At what biaxial strain in the (100) plane does the minimum direct gap of Zr2TiPb3O9 (Amm2) come to 3.224 eV, within 0.009 eV? This is answered by calculations with r2SCAN, carried out in VASP. The settings covered by the runs are -4.5, -3, -1.5 and 0 %. No other settings can be checked with this data.

The first setting tried is 0 %, and the result is 3.250 eV. The first run used a setting at one end of the available range, and its value came out too high. Only settings on one side of it remain, so the next run uses -3 %. It gives 3.160 eV. A linear estimate from the last two runs gives about -0.9 %. The next run is therefore at -1.5 %, the nearest available setting, and the result is 3.205 eV. The results for -1.5 % and 0 % bracket the target of 3.224 eV. These are neighbouring settings, and neither gives a result inside the tolerance. The best available is -1.5 %, which gives 3.205 eV. Drawing a straight line between the two results, the target would be reached at about -0.9 %.